Surface energy of WSiGe (Cmcm) as a function of thickness of a film with (001) faces

For WSiGe (Cmcm), the thickness of a film with (001) faces is sought that gives a surface energy of 1.76 J/m² to within 0.01 J/m². Each setting is evaluated with PET-MAD-S 1.6 in UPET 0.3.1. Runs can be carried out at 4.6, 7, 9.3 and 11.6 Å, and at no other settings.

The search begins at 4.6 Å, where the result is 1.83 J/m². Because the opening run at the extreme end of the range already produced a value above the target, the search could move in one direction only. At 7 Å the result was 1.76 J/m². In total two runs were needed, as this result falls within the tolerance.